# Biaxial strain in the (001) plane as a handle on the density of Hf5C2N3 (C2/m)

Here's a search for the biaxial strain in the (001) plane at which Hf5C2N3 (C2/m) has a density of 13.951 g/cm³ (tolerance 0.040 g/cm³). All runs are MACE-MPA-0, done in MACE. The calculations can only be done at -4.5, -3, -1.5 and 0 %. Any answer has to come from that set.

The first run, at 0 %, gives 13.370 g/cm³. As the value is too low and stretching a crystal usually lowers its density, the search shifts to -3 %. That run gave 13.931 g/cm³. Good enough, as it's inside the tolerance, and the search ends there.